Finding the pressure that gives CaOsSeO2 (P4/mmm) a chosen mean nearest-neighbour distance

Below, the pressure is varied for CaOsSeO2 (P4/mmm) until its mean nearest-neighbour distance lies within 0.003 Å of 2.238 Å. The calculations were done in SIESTA with PBE. Keep in mind that runs exist for 0, 3, 6, 9 and 12 GPa only.

A first calculation at 3 GPa yields 2.256 Å. Given that the value is too high and that pressure usually brings the atoms closer together, the appropriate next setting is 9 GPa. It yields 2.226 Å. A linear estimate from the last two runs puts the target near 6.6 GPa. We use the closest available setting, 6 GPa, and get 2.240 Å. That is close enough to the target of 2.238 Å, and the search ends after three runs.

Here are all the runs from this section, in the order they were made.

```
pressure (GPa)  mean nearest-neighbour distance (Å)
3                                             2.256
9                                             2.226
6                                             2.240
```